## Screening sheets that contain selenium by minimum direct gap

This part of the data set looks for a crystal among 8 sheets that contain selenium whose minimum direct gap is 2.0 eV, to within 0.1 eV. Candidates are calculated one after the other with PBE+D3 in GPAW.

Values of the mean nearest-neighbour distance for all candidates, taken from earlier calculations, appear in the following table.

```
candidate          form  mean nearest-neighbour distance (Å)
GaInSeS        3 layers                                2.514
SnSe2          2 layers                                2.735
InSe           3 layers                                2.663
Ga2SeS     single layer                                2.425
Sb2TeSe2       2 layers                                2.886
SnSeS          4 layers                                2.647
BiSbSe3    single layer                                2.869
ZnSnSe2    single layer                                2.567
```

The choice of candidates followed a trend seen in earlier results for sheets that contain selenium, where a larger mean nearest-neighbour distance mostly comes with a smaller minimum direct gap.

A first calculation, for Sb2TeSe2, returns 0.5 eV.

To bring the value up, the search turns to GaInSeS, which has a smaller mean nearest-neighbour distance of 2.514 Å. Its result is 0.8 eV.

Being below the target, this calls for a smaller mean nearest-neighbour distance. The next candidate is therefore Ga2SeS, whose mean nearest-neighbour distance of 2.425 Å leads to 2.2 eV.

For this search, the expected mean nearest-neighbour distance lay between 2.425 Å and 2.514 Å, as indicated by the results so far and by the rule used to choose candidates. Since no untried candidate has a mean nearest-neighbour distance in that window, the search was ended there. The closest value came from Ga2SeS, at 2.2 eV.